10 crystals that contain platinum are candidates. Target longitudinal speed of sound: 4.235 km/s, within 0.070 km/s. Each is calculated in turn with PET-OMat-S in UPET 0.3.1.

Known mean atomic mass of the candidates:

```json
[
  {"candidate": "NiPtSi", "structure": "I-4m2", "mean atomic mass (u)": 93.95},
  {"candidate": "CoNi2PtSi2Ge2", "structure": "Pm", "mean atomic mass (u)": 71.60},
  {"candidate": "Fe6NiPtB8", "structure": "C2", "mean atomic mass (u)": 42.21},
  {"candidate": "V8Pt", "structure": "I4/mmm", "mean atomic mass (u)": 66.96},
  {"candidate": "FeCoPt2", "structure": "Pmm2", "mean atomic mass (u)": 126.23},
  {"candidate": "Pd5Pt3", "structure": "I4/mmm", "mean atomic mass (u)": 139.67},
  {"candidate": "Pd3PtS4", "structure": "Fmmm", "mean atomic mass (u)": 80.32},
  {"candidate": "PdPt2IrSi4", "structure": "Pm", "mean atomic mass (u)": 100.14},
  {"candidate": "K2PtCl6", "structure": "Fm-3m", "mean atomic mass (u)": 54.00},
  {"candidate": "Fe2PdPt", "structure": "Pmm2", "mean atomic mass (u)": 103.30}
]
```

Among crystals that contain platinum, a higher mean atomic mass has mostly gone with a lower longitudinal speed of sound in earlier results. The choice follows this.

First candidate: CoNi2PtSi2Ge2, longitudinal speed of sound 5.260 km/s.

The result is too high, so PdPt2IrSi4 follows, its mean atomic mass higher at 100.14 u. Result 5.080 km/s.

To bring the result down, FeCoPt2 was tried, having a higher mean atomic mass of 126.23 u. It gives 3.847 km/s.

That is too low, so the next candidate has a lower mean atomic mass: Fe2PdPt, with 103.30 u. It gives 4.199 km/s.

That meets the target. The search ends with this crystal after four runs.